Calculations with PBE in VASP 6.6.1 were used to find at which biaxial strain in the (001) plane the volume per atom of InPtRuSb (Cm) came to 19.731 Å³, within 0.040 Å³. Only -1.2, 0, +1.2 and +2.4 % were available as settings for the runs.

The starting point was -1.2 %, where the value came out as 19.432 Å³. The value so far was too low. Since stretching a crystal usually gives it more volume, the next run used +1.2 %, which gave 20.016 Å³. From the last two runs, a linear estimate placed the target near 0.0 %. The closest setting that could be used was 0 %, where the value was 19.714 Å³. The run at 0 % gave 19.714 Å³, close enough to 19.731 Å³, so no further runs were made. The search took three runs.